The question was which of 11 crystals that contain scandium had a Young's modulus of 84.05 GPa, within 10.00 GPa. The Young's modulus was calculated for one candidate at a time with PET-OMat-S in UPET.

Below, each candidate is listed with its volume per atom, taken from earlier calculations.

\begin{tabular}{lr}
\hline
candidate & volume per atom (Å³) \\
\hline
Mg2ScSe3F (P-6m2) & 18.81 \\
YScIn2N4 (P4mm) & 13.15 \\
ScGaInN3 (C2/m) & 11.48 \\
ScPt5 (P6/mmm) & 17.89 \\
Sc3Al2InN6 (P31m) & 13.33 \\
Sc4InN5 (Immm) & 11.83 \\
ScZrPt4 (F-43m) & 17.65 \\
Y3ScHg4 (Im-3m) & 24.92 \\
YSc4N5 (R-3m) & 12.15 \\
ScAlGa4In2As8 (Pm) & 25.89 \\
Y3Sc3FeP2 (Amm2) & 21.09 \\
\hline
\end{tabular}

The search was guided by a trend seen earlier for crystals that contain scandium: where the volume per atom was larger, the Young's modulus was mostly lower.

1. The search began with Y3ScHg4, which gave 71.93 GPa.
2. Since the value fell short of the target, the next candidate was Y3Sc3FeP2, with a smaller volume per atom of 21.09 Å³. Its result was 87.83 GPa.

This crystal matched the target of 84.05 GPa, and the search was ended after two runs.